## Locating a target value of longitudinal speed of sound among crystals of space group I-42m

This section describes a search among 9 crystals of space group I-42m for a longitudinal speed of sound of 4.2 km/s (tolerance 0.1 km/s). Candidates were calculated sequentially with r2SCAN in the unnamed plane-wave code. The candidates and their known mean atomic mass are as follows.

| candidate | mean atomic mass (u) |
|---|---|
| Cu2HgSiTe4 | 108.3 |
| ZnCu2GeS4 | 49.2 |
| Li2HgSiTe4 | 94.1 |
| Ag2HgSiTe4 | 119.4 |
| Zr2GeSnO8 | 41.8 |
| Au2HgSiTe4 | 141.6 |
| ZnCu2GeTe4 | 96.9 |
| ZnAg2SnS4 | 66.0 |
| Cu2HgSiSe4 | 84.0 |

Among crystals of space group I-42m, a higher mean atomic mass has in earlier results mostly gone with a lower longitudinal speed of sound. The selection of candidates was guided accordingly. We began with Cu2HgSiTe4, obtaining a longitudinal speed of sound of 3.7 km/s. This is too low, so a crystal with a lower mean atomic mass was chosen next: ZnCu2GeTe4, with a mean atomic mass of 96.9 u. It gives 3.9 km/s. The last two results, connected by a straight line, point to a mean atomic mass of around 79.8 u. Of those remaining, Cu2HgSiSe4 lies nearest at 84.0 u and yields 4.0 km/s. From the last two results, a linear estimate gives a mean atomic mass of approximately 58.2 u. Among the candidates not yet calculated, ZnAg2SnS4 (66.0 u) is nearest, and its value is 4.2 km/s. This is the crystal sought, identified after four runs.